### Tuning the band gap of Sc3InN4 (R-3m) by changing the biaxial strain in the (0001) plane

For Sc3InN4 (R-3m), we looked for the biaxial strain in the (0001) plane at which the band gap was 1.034 eV, give or take 0.010 eV. We ran LAK in VASP 6.6.1 at one setting after another. As a first step, done beforehand, the crystal structures had been relaxed with PBEsol. We restricted ourselves to -3, -2, -1 and 0 %, because no calculations could be carried out at any other setting.

Our first run was at 0 %. It gave 1.270 eV. We had started at one end of the range, and the result there was already too high. Because no setting lay further out on that side, the search could only continue in the other direction. The next run used -2 % and returned 1.118 eV. A straight line through the last two runs reached the target at about -3.1 %. The nearest setting available was -3 %, which gave 1.030 eV. That was close enough, and the search ended here.